A series of PBE+D3(BJ) calculations with VASP was used to identify the share of Se replaced by S at which the lattice parameter a of GeSe2 (Ibam) comes to 5.8644 Å, within 0.0100 Å. Calculations are available only at the following settings: 0, 25, 50, 75 and 100 %.

At 100 %, the calculation gives 5.7453 Å. A value below the target at the limiting setting restricted the search to the settings on the opposite side. Accordingly, 50 % was chosen for the second run, and it gave 5.8838 Å. Since the target falls between the values obtained at 50 % and 100 %, we chose 75 %, which lies between them. This yields 5.8316 Å. The search ends without a setting that meets the tolerance. The target of 5.8644 Å falls between the results obtained at 50 % and 75 %, which are adjacent among the available settings. The nearest value, 5.8838 Å, belongs to 50 %. A straight line between the two results would reach the target at about 59 %.